# Crystals that contain selenium screened by volume per atom

Calculations with Stillinger-Weber in LAMMPS 22 Jul 2025 were made for one candidate after another, to find among 14 crystals that contain selenium one with a volume per atom of 21.474 Å³ within 0.300 Å³.

The candidates and their known values of mean atomic mass were as follows.

| candidate | structure | mean atomic mass (u) |
|---|---|---|
| Zn3SeS2 | R3m | 57 |
| Zn5Se2S3 | R3m | 58 |
| Zn5Se2S3 | Cm | 58 |
| Zn2SeS | R3m | 60 |
| Cd7Se3S4 | R3m | 82 |
| Cd3HgSe4 | P3m1 | 107 |
| Zn2Cd2TeSe2S | R3m | 84 |
| Zn6Te2Se3S | P3m1 | 76 |
| Zn2TeSe | R3m | 84 |
| Cd4HgSe5 | P6_3mc | 105 |
| Zn3CdSe4 | Pm | 78 |
| Zn5Te2SeS2 | R3m | 73 |
| ZnCd3Te2Se2 | Amm2 | 102 |
| Cd3TeSeS | Cc | 96 |

Among crystals that contain selenium, a higher mean atomic mass had mostly gone with a larger volume per atom in earlier results, and the candidates were chosen accordingly.

1. Calculation began with Zn2TeSe, whose volume per atom came out at 25.637 Å³.
2. The result exceeded the target, and Zn5Se2S3 (R3m), whose mean atomic mass was 58 u, was chosen for its lower mean atomic mass. It gave 21.017 Å³.
3. A linear estimate from the last two results placed the target near a mean atomic mass of 61 u. The closest remaining candidate was Zn2SeS, at 60 u, which gave 21.426 Å³.

This crystal met the tolerance, and the search stopped after three runs.